Which pressure gives Nb (bcc) the volume per atom I want

To find the pressure at which the volume per atom of Nb (bcc) comes to 17.4 Å³, give or take 0.1 Å³, I did a series of MS2 runs in VASP. The only settings available for runs are 0, 4, 8 and 16 GPa.

First run: 0 GPa, result 17.7 Å³. The result so far is too high. Since pressure lowers the volume per atom, I moved to 8 GPa, which gives 17.0 Å³. The linear estimate from the last two points is about 3.4 GPa. I ran the closest available setting, 4 GPa, and got 17.4 Å³. That is close enough to 17.4 Å³, so I ended the search here.